# Picking one of the crystals with the fluorite structure by its lattice parameter a

We want to find, among 9 crystals with the fluorite structure, one whose lattice parameter a is 5.7778 Å to within 0.0500 Å. Each candidate is calculated in turn with PBE in GPAW. The mean atomic mass is already known for every candidate and is listed below.

```
candidate  mean atomic mass (u)
NiMo2                     83.53
NiCu2                     61.93
SiGe2                     57.78
GePb2                    162.34
NiSi2                     38.29
CoSi2                     38.37
AuSn2                    144.80
CoCu2                     62.01
ZrS2                      51.78
```

Since earlier results for crystals with the fluorite structure show that those with a higher mean atomic mass mostly have a larger lattice parameter a, we let the mean atomic mass guide which candidate comes next. For NiCu2, the first candidate, the calculation yields 5.4998 Å. Below target. The next choice is NiMo2, with a higher mean atomic mass of 83.53 u. Its result is 5.7501 Å. This crystal therefore fulfils the search, which ends after two runs.